**A target effective hole mass among crystals of space group I-42d**

An effective hole mass of 1.00 mₑ, within 0.03 mₑ, is the target for a search among 8 crystals of space group I-42d. Each candidate is calculated in turn with PBEsol in SIESTA. Listed below is the band gap of every candidate, as known from earlier calculations.

```json
[
  {"candidate": "MgSnN2", "band gap (eV)": 1.023},
  {"candidate": "MgGeN2", "band gap (eV)": 2.637},
  {"candidate": "Hf2SiN4", "band gap (eV)": 1.382},
  {"candidate": "CaTiN2", "band gap (eV)": 2.580},
  {"candidate": "MgSiN2", "band gap (eV)": 3.327},
  {"candidate": "Ga2SiSe", "band gap (eV)": 0.968},
  {"candidate": "Zr2SiN4", "band gap (eV)": 1.210},
  {"candidate": "CaSiAs2", "band gap (eV)": 0.778}
]
```

For crystals of space group I-42d, earlier results indicate that the effective hole mass is mostly larger where the band gap is larger. Candidates are chosen accordingly. The effective hole mass of MgSiN2, taken first, comes out as 1.39 mₑ. With the result too high, CaTiN2 is calculated next, as its band gap of 2.580 eV is smaller. The value obtained is 1.01 mₑ. This result is close enough to 1.00 mₑ, and the crystal is taken as the one sought. In total, two runs were made.